**Locating the share of Si replaced by Ge that yields a desired density for Pt2Si (I4/mmm)**

For Pt2Si (I4/mmm), we vary the share of Si replaced by Ge until the density matches 15.60 g/cm³ to within 0.02 g/cm³, calculated with PBEsol in VASP 6.6.1. The accessible settings are restricted to 0, 25, 50, 75 and 100 %.

We start at 75 % and obtain 15.49 g/cm³. With the result below the target and only one point available, a run at 25 % tests the direction. It returns 15.26 g/cm³.

Linear estimation from the two latest runs gives about 99 %. The nearest available setting is 100 %, which returns 15.59 g/cm³. The search is complete after three runs, since this value matches the target within the tolerance.